Search over biaxial strain in the (001) plane for a chosen mean nearest-neighbour distance of Zn4Cd2Te3S3 (Cm)

This search looks for the biaxial strain in the (001) plane at which the mean nearest-neighbour distance of Zn4Cd2Te3S3 (Cm) equals 2.4993 Å within 0.0007 Å. Each run is a MACE-MPA-0 calculation in MACE 0.3.16. Runs are possible at 0, +1, +2 and +3 %, and at no settings outside this list.

The run at 0 % comes first and gives 2.4947 Å. The value so far is too low. Since stretching a crystal usually moves its atoms apart, I moved to +1 %, which gave 2.4993 Å. This result is close enough to the target of 2.4993 Å, and I end the search after two runs.